### Finding a crystal with a set effective electron mass among crystals that contain cadmium

Here the question was which of 10 crystals that contain cadmium reaches an effective electron mass of 0.551 mₑ, to within 0.008 mₑ. The candidates were done one after another with MS2 in GPAW. The structures were not relaxed with the same method. That step had been done with PBEsol beforehand.

From earlier calculations, the minimum direct gap of each candidate is already known:

| candidate | minimum direct gap (eV) |
|---|---|
| MgZn8CdO10 (P3m1) | 0.3 |
| Na2Cd3Se4 (P-43m) | 1.3 |
| Na2Cd3Te4 (P-43m) | 1.3 |
| ZnGa4CdO8 (F-43m) | 2.1 |
| CdSnO3 (R-3) | 1.4 |
| CdCO3 (R-3c) | 4.0 |
| ZnIn4CdO8 (F-43m) | 1.3 |
| ZnCdSn2O6 (R3) | 1.5 |
| ZnCd2Te2Se (P3m1) | 0.4 |
| ZnAl4CdO8 (F-43m) | 3.4 |

The choice is guided by earlier results for crystals that contain cadmium: in those, a larger minimum direct gap mostly came with a larger effective electron mass.

1. Starting with Na2Cd3Se4, the calculated effective electron mass is 0.145 mₑ.
2. The value is too low. Going to a larger minimum direct gap leads to CdCO3 at 4.0 eV, which gives 0.556 mₑ.

That is close enough to 0.551 mₑ, so the search stops with this crystal.